# Candidates among crystals with the fluorite structure that contain tin with a prescribed elastic constant C11

Which of 8 crystals with the fluorite structure that contain tin has an elastic constant C11 of 60.39 GPa, within 5.00 GPa? Candidates were calculated one after another with PBEsol in VASP. Values of the mean nearest-neighbour distance from earlier calculations are available for all candidates and are collected in the table below.

| candidate | mean nearest-neighbour distance (Å) |
|---|---|
| GaSn2 | 2.9411 |
| SnO2 | 2.2039 |
| HgSn2 | 3.0154 |
| SnF2 | 2.5098 |
| PtSn2 | 2.7962 |
| AgSn2 | 2.8916 |
| IrSn2 | 2.7491 |
| CuSn2 | 2.7685 |

The choice of the next candidate was based on earlier results for crystals with the fluorite structure that contain tin, in which a larger mean nearest-neighbour distance mostly accompanies a lower elastic constant C11.

For SnF2, the first candidate, the calculated elastic constant C11 is 115.34 GPa. Being too high, the value calls for a larger mean nearest-neighbour distance. For CuSn2, with 2.7685 Å, the result is 115.42 GPa. Against the expected trend, CuSn2 moved the result further from the target. Since the mean nearest-neighbour distance does not account for everything, we continued. With the value above the target, we turned to PtSn2, whose mean nearest-neighbour distance is larger at 2.7962 Å, giving 151.98 GPa. This step, to PtSn2, went against the rule of thumb, indicating that the mean nearest-neighbour distance alone does not decide. The search was continued. Next, GaSn2 was chosen for its larger mean nearest-neighbour distance of 2.9411 Å, since the previous value was too high. It yields 56.96 GPa. Accordingly, this is the crystal being sought, found after four runs.